Candidates from a set of 9 crystals of two elements are calculated one at a time with PET-MAD-S 1.6 in UPET 0.3.1, until one shows a density of 3.483 g/cm³ within 0.400 g/cm³. Each candidate's mean atomic mass, known in advance, appears in the table below.

```
candidate        mean atomic mass (u)
Re2C (P6_3/mmc)                   128
Y2O3 (P4_2/mcm)                    45
Ge3P4 (P6_3/m)                     49
ZnO (P6_3mc)                       41
Ni2Mo (Immm)                       71
GeF3 (Fm-3m)                       32
Ge4C (I-4m2)                       61
VGe2 (I4/mmm)                      65
TaB2 (P6/mmm)                      68
```

The choice follows a trend from earlier results for crystals of two elements: those with a higher mean atomic mass mostly show a higher density.

The search begins with Y2O3, which yields 4.686 g/cm³.

This is too high, so we turn to a crystal with a lower mean atomic mass: ZnO, with 41 u, gives 5.728 g/cm³.

The calculation for ZnO runs against the rule of thumb and moves away from the target, so factors besides mean atomic mass play a role. We continue. To bring the value down, we select GeF3, whose mean atomic mass of 32 u is lower, and obtain 3.236 g/cm³.

With this result, the search finds the crystal that matches the target of 3.483 g/cm³.